The aim is the biaxial strain in the (110) plane at which GeC (zinc blende) has a density of 6.071 g/cm³ (tolerance 0.010 g/cm³). Runs were done with LDA in GPAW 26.7.0. The setting can only take the values -2.25, -1.5, -0.75 and 0 %.

Starting at -1.5 % gives 6.143 g/cm³.

The value so far is too high. Since stretching a crystal usually lowers its density, the next setting to try is -0.75 %, which gives 6.070 g/cm³.

That is within the tolerance of the target, so the search stops here after two runs.